A target volume per atom among crystals of space group Pm-3n

There are 9 candidates, all crystals of space group Pm-3n. The goal is a volume per atom of 17.421 Å³, with a tolerance of 0.100 Å³. Calculations use PBEsol in GPAW 26.7.0, one crystal at a time.

The mean atomic mass of all candidates is already at hand:

```
candidate  mean atomic mass (u)
Ta3Sn                       165
Mo3Ge                        90
PtMo3                       121
GaMo3                        89
Ta3Ag                       163
Ti3Ir                        84
Nb3Au                       119
AlMo3                        79
Zr3Hg                       119
```

Earlier results cover crystals of space group Pm-3n. In these, the volume per atom is mostly larger where the mean atomic mass is higher. The search uses this as a guide.

The opening candidate, PtMo3, yields 15.218 Å³.

That is too low. The next candidate has a higher mean atomic mass: Ta3Ag, at 163 u. It gives 17.409 Å³.

This is the crystal that was looked for. The search took two runs.